This search concerns TaN (rock salt): which pressure brings its mean nearest-neighbour distance to 2.1875 Å, within 0.0010 Å? Each run is a calculation with PBEsol in VASP 6.6.1. Runs may be made at 0, 2.5, 5 and 7.5 GPa. No other settings are possible.

A first run is made at 0 GPa. It gives 2.1899 Å. It is known that pressure usually brings the atoms closer together. With the current value too high, this points to 2.5 GPa as the next setting, which gives 2.1849 Å. Result: no setting found. The target (2.1875 Å) lies between the values from 0 GPa and 2.5 GPa, two neighbouring settings, and both miss the tolerance. The closest value is 2.1899 Å, from 0 GPa. A linear estimate between them gives about 1.2 GPa.